For InNi2Sb (Heusler), the pressure was sought at which the volume per atom equalled 16.132 Å³ to within 0.050 Å³. The volume per atom was calculated with MACE-MPA-0 using MACE. Only the settings 0, 2, 4, 6 and 8 GPa were accessible to the calculations.

At 0 GPa, the initial calculation yielded 16.395 Å³. The current value was too high, and because pressure lowers the volume per atom, the search turned to the side this implied. At 4 GPa the result was 15.853 Å³.

A linear estimate put the target at approximately 1.9 GPa. The closest setting that could be used was 2 GPa, where the result was 16.104 Å³. This value satisfied the tolerance set for the target, and the search finished after three runs in total.

All runs from the preceding account are collected in the table below, in chronological order.

\begin{tabular}{lr}
\hline
pressure (GPa) & volume per atom (Å³) \\
\hline
0 & 16.395 \\
4 & 15.853 \\
2 & 16.104 \\
\hline
\end{tabular}